Which of 13 crystals of space group Cm has a volume per atom of 27.4 Å³, within 0.6 Å³? We calculate the volume per atom with rVV10 in the unnamed code, one candidate at a time.

For every candidate, we already know the mean atomic mass, listed here:

```
candidate,mean atomic mass (u)
TaMo3Se8,91.71
AlGa2InO6,37.72
ScBN2,20.95
W3Te5S,135.73
W2Te3S,130.42
WMo3SeS7,64.59
Al2B4AsN5,20.18
AlGa2Au3Se3S3,90.87
TiS2,37.33
GeSnPb6Se8,129.14
Ge7SnS8,55.23
WPbSe2S2,102.18
Ga2Se3S2,62.93
```

To choose among the candidates, the search uses what earlier results show for crystals of space group Cm, namely that a higher mean atomic mass mostly comes with a larger volume per atom.

1. The search starts with GeSnPb6Se8, whose volume per atom comes out as 31.5 Å³.
2. Too high, so we pick a crystal with a lower mean atomic mass, namely TaMo3Se8 at 91.71 u. It yields 21.6 Å³.
3. The last two points, on a straight line, place the target near a mean atomic mass of 113.64 u. We choose WPbSe2S2, whose mean atomic mass of 102.18 u comes closest, and obtain 25.5 Å³.

The results collected so far and the rule behind the search point to a mean atomic mass between 102.18 u and 129.14 u. The untried candidates do not reach into this window, so the search closes without a find. Of the crystals computed, WPbSe2S2 comes closest, with 25.5 Å³.